## Shear modulus screening across crystals of space group R-3m that contain nitrogen

This section searches 11 crystals of space group R-3m that contain nitrogen for one with a shear modulus of 50 GPa to within 6 GPa, calculating the shear modulus of each candidate in turn with PBEsol in Quantum ESPRESSO.

For each candidate, the formation energy from earlier calculations is as follows.

| candidate | formation energy (eV/atom) |
|---|---|
| Pb2HN | 0.4690 |
| HfSi5N8 | −1.0658 |
| CdCN2 | 0.0537 |
| Y3InN4 | −1.3829 |
| KN3 | −0.2372 |
| YGaN2 | −0.9393 |
| Sr2N | −0.6544 |
| ScAl2GaN4 | −1.2035 |
| Li9PN2 | −0.4196 |
| YInN2 | −0.8851 |
| Sr2HN | −0.7179 |

Among crystals of space group R-3m that contain nitrogen, a higher formation energy mostly goes with a lower shear modulus, according to earlier results. The choice of the next candidate follows this trend.

First, HfSi5N8 is calculated, giving 190 GPa. The result is too high. CdCN2, with a higher formation energy of 0.0537 eV/atom, follows and gives 24 GPa. From the last two results, a linear estimate places the target at a formation energy of about −0.1216 eV/atom. The candidate nearest to this is KN3, with a formation energy of −0.2372 eV/atom. It gives 4 GPa. For KN3 the value departs from the target despite its formation energy. Factors other than formation energy play a role, and the search goes on. Since the result falls short of the target, the search turns to Sr2N, whose formation energy is lower, at −0.6544 eV/atom. Its result is 11 GPa. Since the result falls short of the target, the search turns to YGaN2, whose formation energy is lower, at −0.9393 eV/atom. Its result is 47 GPa. This is within the tolerance of the target, so this crystal is the one sought.